**FeCo3Ni3Pd (P-4m2): setting the mean nearest-neighbour distance by strain along [001] under uniaxial stress**

For FeCo3Ni3Pd (P-4m2), the strain along [001] under uniaxial stress is varied until the mean nearest-neighbour distance reaches 2.4904 Å, within 0.0007 Å. Each value comes from SevenNet-0 in SevenNet 0.13.0. Runs are restricted to -2.4, -1.2, 0, +1.2 and +2.4 %, and no other settings can be requested.

The first run, at 0 %, gives 2.4888 Å. So far the result is too low. It is known that stretching a crystal usually moves its atoms apart, so +1.2 % is the next setting to try. It gives 2.4924 Å. The search ends without a match. The target of 2.4904 Å falls between the results of the neighbouring settings 0 % and +1.2 %, and both miss it by more than the tolerance. 0 % comes closest, at 2.4888 Å. Linear interpolation puts the target near +0.5 %.